# Crystals of three elements: looking for a given minimum direct gap

Using PBE+D2 in Quantum ESPRESSO 7.5, we calculate the minimum direct gap of candidates from a set of 15 crystals of three elements, one at a time, until one lies within 0.100 eV of 3.768 eV. All structures used here were first relaxed with PBEsol. For every candidate, the mean atomic mass is known beforehand and listed here.

| candidate | mean atomic mass (u) |
|---|---|
| Ga6PN5 (P31m) | 43 |
| Zn4SeS3 (P3m1) | 55 |
| ScNbO4 (P2/c) | 34 |
| ZnCdTe2 (I-42d) | 108 |
| ScAl3N4 (P-43m) | 23 |
| MgZn5Te6 (Pmm2) | 93 |
| VCu3Se4 (P-43m) | 70 |
| MgZn5Se6 (Pmm2) | 69 |
| Y5AlN6 (P31m) | 46 |
| MgZr2O5 (Cmcm) | 36 |
| MgTiO3 (R-3) | 24 |
| MgZnSe2 (R3m) | 62 |
| Al4GaP5 (Imm2) | 33 |
| Al3GaO6 (R3) | 25 |
| ScInN2 (R-3m) | 47 |

For crystals of three elements, earlier results suggest that the mean atomic mass and the minimum direct gap move in opposite directions: a higher mean atomic mass mostly means a smaller minimum direct gap. The choice of candidate follows this rule.

The search begins with MgZnSe2. Its minimum direct gap is 1.679 eV. That is too low, so we move to a crystal with a lower mean atomic mass: ScAl3N4, at 23 u. It gives 3.725 eV. Its value is close enough to 3.768 eV, which makes it the crystal we wanted. The search took two runs.